Which of 13 crystals of four elements has an effective hole mass of 2.296 mₑ, within 0.090 mₑ? The effective hole mass is calculated with LDA in GPAW 26.7.0 with local orbitals, one candidate at a time. The structures used here are those relaxed with r2SCAN.

Earlier calculations provide the band gap of every candidate, listed below.

```
candidate,structure,band gap (eV)
Al2GaIn5Te8,C2,0.3
MgCd5SeS5,Cm,1.0
Zn2AlAgSe4,I-42m,0.9
AlGa3SbP3,Pmm2,0.7
MgBeGe2As4,I-4,0.5
Cd5HgSeS5,Cm,0.4
ZrTiSn2O6,P4/mmm,1.5
ZnCd5SeS5,Cm,0.8
WSi2GeO8,P3m1,2.5
MgBeSi2As4,I-4,1.2
Mg3Zn2Pb3S8,C2/m,0.9
Mg2SiGeO6,Cc,3.3
BeCd5SeS5,Cm,1.0
```

Earlier results for crystals of four elements show that a larger band gap mostly goes with a larger effective hole mass. This guides the choice among the candidates.

1. First candidate: ZnCd5SeS5, giving 0.280 mₑ.
2. To bring the value up, Mg2SiGeO6 with a larger band gap (3.3 eV) is calculated next: 2.302 mₑ.

The value falls inside the tolerance, so the search stops with this crystal.